The goal is to find the share of Ag replaced by Pt that gives Ag2Au (C2/c) a lattice parameter a of 4.828 Å, within 0.002 Å. Calculations with EAM in LAMMPS are used for this. The set of possible settings is 0, 25, 50, 75 and 100 %, and no others can be run.

At 50 %, the first run gives 4.855 Å.

The first result is too high. It is not yet clear which way to go. To find out, a run at 100 % follows. It gives 4.823 Å.

The runs at 50 % and 100 % enclose the target. The setting 75 % lies between them. There the result is 4.828 Å.

This value is close enough to 4.828 Å. No further runs are needed.